For BP (zinc blende), the mean nearest-neighbour distance depends on the thickness of a film with (110) faces. Runs with MACE-MPA-0 in MACE 0.3.16 are used to find where it equals 1.921 Å, within 0.003 Å. Runs are possible at 6.4, 11.3, 16.1 and 20.9 Å and at no other setting.

The first run, at 6.4 Å, gives 1.888 Å. The opening run sat at one end of the range of settings. Its value is too low. This leaves only the settings on one side. The search continues with 16.1 Å, which yields 1.931 Å. The target is enclosed by the runs at 6.4 Å and 16.1 Å. At 11.3 Å, inside that range, the value is 1.919 Å. This lies within the tolerance. The search ends here.